Here we search for one setting. What pressure brings the minimum direct gap of Si11Sn (Cm) to 0.35 eV? We accept any result within 0.01 eV. The runs use VASP 6.6.1 with LAK. A note on structures. These were relaxed with r2SCAN before the calculations here. Our choice is limited to 0, 2, 4, 6 and 8 GPa. Any other setting is outside what we can compute.

Our starting point is 0 GPa. There the value is 0.54 eV. The first run sat at the edge of the available settings. Its result was too high, so every remaining candidate lies on one side. We try 4 GPa and get 0.45 eV.

A linear estimate gives about 8.4 GPa. We pick 8 GPa, the closest available setting. The run gives 0.36 eV. That meets the target of 0.35 eV. The answer is 8 GPa, with 0.36 eV. It took three runs.